Finding the share of Ge replaced by Si at which ZnGeO3 (R3c) reaches a given volume per atom

The target is a volume per atom of 9.186 Å³ for ZnGeO3 (R3c), with a tolerance of 0.060 Å³. The setting to be varied is the share of Ge replaced by Si. All runs use HSE06 in the unnamed code. Only the settings 0, 25, 75 and 100 % can be computed. Values between them are not available.

We begin at 75 %. The result is 8.632 Å³. The value is too low, but one run gives no direction. A further run at 100 % is needed. It yields 8.353 Å³. Drawing a straight line through the last two points, we expect the target near 25 %. The run at 25 %, the nearest setting, gives 9.187 Å³. The target of 9.186 Å³ is thus met. The search required three runs.